Question: which of 14 crystals that contain chromium reaches a maximum zone-centre phonon frequency without LO shift of 418.6 cm⁻¹, within 20.0 cm⁻¹? Candidates are taken one by one and calculated with r2SCAN in VASP.

Here are the volumes per atom of all candidates, taken from earlier calculations.

\begin{tabular}{lr}
\hline
candidate & volume per atom (Å³) \\
\hline
Cr2In (I4/mmm) & 14.3 \\
CuCrO2 (R-3m) & 11.0 \\
Cr2CdS4 (spinel) & 19.4 \\
CrAuO2 (R-3m) & 12.1 \\
CrCuS2 (R3m) & 16.3 \\
CrB (Cmcm) & 8.2 \\
Cr2Al (I4/mmm) & 12.3 \\
Cr2Ga (I4/mmm) & 12.2 \\
Cr3GaO (Pm-3m) & 11.1 \\
CrBO3 (R-3c) & 8.7 \\
CrSi2 (P6\_422) & 11.6 \\
MgCr2S4 (spinel) & 18.8 \\
VCr (CsCl type) & 12.1 \\
CrAl3 (Cu3Au type) & 14.8 \\
\hline
\end{tabular}

In previous results for crystals that contain chromium, the maximum zone-centre phonon frequency without LO shift is mostly lower when the volume per atom is larger. That trend guides which candidate to try.

Candidate 1 is CrBO3. The calculation gives 1246.5 cm⁻¹.

Above the target. Next is Cr2CdS4, with a volume per atom of 19.4 Å³, which is larger. The calculation gives 388.2 cm⁻¹.

The linear estimate from the last two results is a volume per atom of about 19.0 Å³. The closest remaining candidate is MgCr2S4 (18.8 Å³). It gives 383.5 cm⁻¹.

MgCr2S4 does not follow the rule of thumb: its result is further from the target. Other factors besides volume per atom play a part, so we go on. Since the value lies below the target, we take CrCuS2, whose volume per atom is smaller at 16.3 Å³. Its result is 408.7 cm⁻¹.

CrCuS2 comes out at 408.7 cm⁻¹, close enough to 418.6 cm⁻¹. In total four runs were needed.